## Strain along [010] under uniaxial stress needed for a given volume per atom in PtIrSiGe (P2_1/m)

At what strain along [010] under uniaxial stress is the volume per atom of PtIrSiGe (P2_1/m) equal to 15.10 Å³, within 0.01 Å³? PBEsol calculations in VASP 6.6.1 give the answer. Calculations can be done at -4.5, -3, -1.5 and 0 % and at no other setting.

First run: 0 %, result 15.18 Å³. The current value is too high. It is known that stretching a crystal usually gives it more volume. This points to -3 %, and the run there gives 15.02 Å³. A straight line through the last two runs reaches the target at about -1.5 %. The nearest available setting is -1.5 %, which gives 15.10 Å³. Close enough to the target. Search finished after three runs.